## Search over share of Ta replaced by Nb for a chosen density of Ta2O5 (Cm)

The target is a density of 7.76 g/cm³ for Ta2O5 (Cm), with a tolerance of 0.20 g/cm³. The setting varied is the share of Ta replaced by Nb. Each run uses r2SCAN in the unnamed plane-wave code. Calculations are available only at 0, 16.7, 50, 83.3 and 100 %.

The starting point is 83.3 %. There the value is 5.45 g/cm³. The value so far is below the target. The direction of change is not yet known. A second run at 50 % gives 6.54 g/cm³.

By a straight line through the last two results, the target lies at about 13 %. Of the available settings, 16.7 % is nearest. It yields 7.65 g/cm³. This value is close enough to the target. The search is complete.